## Adjusting the share of Zr replaced by Ti to obtain the required density in ZrC (rock salt)

The question addressed here is which share of Zr replaced by Ti gives ZrC (rock salt) a density of 6.688 g/cm³, to within 0.090 g/cm³. Runs are carried out with PBEsol in VASP. The set of permitted settings is limited to 0, 25, 50, 75 and 100 %, and any run must use one of these.

A first calculation at 75 % returns 5.491 g/cm³. The value is too low. With only one point there is no indication of direction, so a second run follows at 50 %, giving 5.923 g/cm³. The last two points, joined by a straight line, meet the target at around 6 %. Taking the nearest available setting, 0 %, the result is 6.726 g/cm³. The target is reached to within tolerance, and the search ends.